The aim is to find, among 12 crystals that contain niobium, a crystal with a shear modulus of 101.0 GPa, allowing 5.0 GPa. Calculations with PET-MAD-S 1.6 in UPET are done for one candidate after another. For each candidate, the table below lists the formation energy obtained in earlier calculations.

| candidate | formation energy (eV/atom) |
|---|---|
| NbMo3 (P4/mmm) | -0.06 |
| Ti2Nb2C3N (I4/mmm) | -1.10 |
| ZrTaNb2N4 (P-6m2) | -1.48 |
| Nb3VC2N2 (P-6m2) | -0.83 |
| TiNbAl5W (P4/mmm) | -0.25 |
| Zr3Nb5Si8 (Pm) | -0.78 |
| Ti2NbN3 (Immm) | -1.72 |
| Ta2Nb2AsP3 (Cm) | -0.97 |
| Hf3Nb2C5 (I4/mmm) | -0.96 |
| HfNb2C (P6_3/mmc) | -0.43 |
| ZrNb2CN2 (I4/mmm) | -1.18 |
| TaNbWC3 (I4mm) | -0.40 |

Within crystals that contain niobium, earlier results link a higher formation energy to a lower shear modulus in most cases, which offers a guide for the search.

A first calculation on HfNb2C yields 49.4 GPa. Since the value is too low, we move to a crystal with a lower formation energy, namely Ta2Nb2AsP3 at -0.97 eV/atom. Its result is 100.9 GPa. That crystal meets the target within the tolerance, so the search concludes here, having taken two runs.